FeSb (Cmcm): finding the biaxial strain in the (001) plane that gives a target maximum atomic spin moment

The aim is to find the biaxial strain in the (001) plane at which the maximum atomic spin moment of FeSb (Cmcm) reaches 1.49 μB, within 0.01 μB. Calculations with PBEsol in VASP are used to answer this. Runs can be performed at -0.5, 0, +0.5 and +1 %, and at no settings in between.

We start at 0 %, where the calculation yields 1.44 μB.

As the result is too low and the direction of change is not yet known, we try +0.5 % next and obtain 1.47 μB.

A linear estimate from the last two results places the target near +0.83 %, so the next run is at +1 %, the closest available setting. It yields 1.50 μB.

That value is close enough to the target of 1.49 μB, and no further runs are needed.